This section identifies which of 9 crystals of space group Fddd reaches an effective electron mass of 1.72 mₑ to within 0.05 mₑ. Each candidate is calculated in turn with r2SCAN in VASP.

For each candidate, the band gap from earlier calculations is given below.

| candidate | band gap (eV) |
|---|---|
| Na2SO4 | 6.02 |
| Ag2SO4 | 1.65 |
| K2VAgS4 | 1.55 |
| SiO2 | 6.40 |
| SnO2 | 2.66 |
| K2AgSbS4 | 1.94 |
| Rb2LiVS4 | 1.86 |
| K2LiVS4 | 1.82 |
| Cs2LiVS4 | 1.89 |

Earlier results for crystals of space group Fddd link a larger band gap to a smaller effective electron mass in most cases, and the candidates are chosen accordingly. As the first candidate, K2AgSbS4 has an effective electron mass of 0.40 mₑ. This is below the target, so a crystal with a smaller band gap is next: K2VAgS4, with 1.55 eV. It gives 4.65 mₑ. Linear estimation from the last two results points to a band gap of about 1.82 eV. We take K2LiVS4, whose band gap of 1.82 eV is the closest available, and obtain 1.72 mₑ. This crystal meets the target, and no further candidates are examined.